We ask at which biaxial strain in the (001) plane the density of Ni3PtSi4 (Pm) reaches 8.014 g/cm³, within 0.008 g/cm³, and answer with PBEsol calculations in VASP. Runs are available at -1.5, -1, -0.5 and 0 % and at no other setting.

A first calculation at -1.5 % gives 8.077 g/cm³. It is known that stretching a crystal usually lowers its density. As the present result is too high, the search continues with -1 % and finds 8.037 g/cm³.

A straight line through the two latest points meets the target near -0.71 %. At -0.5 %, the closest available setting, we obtain 7.996 g/cm³. The search ends without a suitable setting. The target of 8.014 g/cm³ lies between the results for -1 % and -0.5 %, which are neighbours, but neither falls within the tolerance. The closest is -0.5 %, with 7.996 g/cm³, and a straight line between the two results reaches the target at about -0.72 %.